# Locating the thickness of a film with (001) faces at which YIn2N3 (Immm) reached the desired surface energy

The question was at which thickness of a film with (001) faces the surface energy of YIn2N3 (Immm) would reach 1.606 J/m², within 0.010 J/m². Calculations with SevenNet-l3i5 in SevenNet were used to answer it. Only the settings 5, 10, 14.9 and 19.9 Å were open to calculation.

Starting at 19.9 Å, the calculation gave 1.575 J/m².

A value that was too low came from the first run, which had used the outermost setting. This left settings on a single side, and the run with 10 Å that came next gave 1.649 J/m².

With the target between the values at 10 Å and 19.9 Å, the search continued at 14.9 Å, in between, where it gave 1.601 J/m².

This met the target: at 14.9 Å, the value was 1.601 J/m², after three runs in all.